Question: at what strain along [100] under uniaxial stress does the density of Re3B (Cmcm) reach 19.41 g/cm³, within 0.01 g/cm³? I answered this with PBEsol calculations in VASP 6.6.1. The setting can only take the values -1.5, -1, -0.5 and 0 %.

A first run at 0 % yields 19.31 g/cm³.

The last value is too low, and stretching a crystal usually lowers its density. The next setting is therefore -0.5 %, with a result of 19.34 g/cm³.

The last two runs, joined by a straight line, reach the target at roughly -1.67 %. At -1.5 %, the nearest possible setting, the result is 19.41 g/cm³.

The target was 19.41 g/cm³, and this result is within the tolerance, which ends the search.